**Locating the strain along [100] under uniaxial stress that yields a desired transverse strain for Bi2SeO2 (I4/mmm)**

Using VASP with LAK, we search for the strain along [100] under uniaxial stress that brings the transverse strain of Bi2SeO2 (I4/mmm) to -0.250 % within 0.040 %. Runs can be carried out only at -1.5, -0.75, +0.75 and +1.5 %, with no intermediate settings.

We start at -0.75 % and obtain 0.213 %. +0.75 % is chosen next because the value is too high and a crystal that is stretched in one direction usually shrinks across it. This run gives -0.225 %. The search is complete after two runs, since this value matches the target within the tolerance.